## Which of the point defects in crystals that contain molybdenum has the wanted change in volume per atom?

Here the question is which of 12 point defects in crystals that contain molybdenum has a change in volume per atom of 1.3 %, within 0.2 %. To answer it, I calculate the change in volume per atom with PBE+D3(BJ) in VASP, one crystal at a time. From earlier calculations I already know the distance to the site's neighbours of each candidate:

```
candidate	crystal structure	defect	mean distance to neighbours (Å)
W3MoTe2Se6	P3m1	As-doped, cell of 48 atoms	2.56
TaMoSe2S2	P3m1	Te-doped, cell of 24 atoms	2.71
Mo2TeSe3	P3m1	Br-doped, cell of 24 atoms	2.63
Mo2SeS3	Pmn2_1	As-doped, cell of 24 atoms	2.53
Mo4TeSe5S2	P3m1	20% Cl	2.58
W3MoS8	Pmm2	Sb-doped, cell of 24 atoms	2.77
W3MoSe8	Pmm2	Cl-doped, cell of 24 atoms	2.50
MoTeSe	P-6m2	W-doped, cell of 24 atoms	2.71
WMoSe2S2	P3m1	Cl-doped, cell of 24 atoms	2.51
Mo2Se3S	P3m1	Bi-doped, cell of 24 atoms	2.80
TiMoSe4	P-6m2	In-doped, cell of 24 atoms	2.71
ReMoSe2S2	C2/m	25% Sb	2.74
```

Earlier results for point defects in crystals that contain molybdenum show that those with a larger distance to the site's neighbours mostly have a larger change in volume per atom. I use this to guide my choice.

My first calculation is for Bi-doped Mo2Se3S, and it gives 4.5 %. That is too high, so I turn to a crystal with a smaller distance to the site's neighbours: Br-doped Mo2TeSe3, whose distance to the site's neighbours is 2.63 Å. It gives 0.1 %. Too low, so the next candidate should have a larger distance to the site's neighbours. I pick Te-doped TaMoSe2S2, with 2.71 Å, which gives 1.4 %. That matches the target of 1.3 %, and I stop after three runs.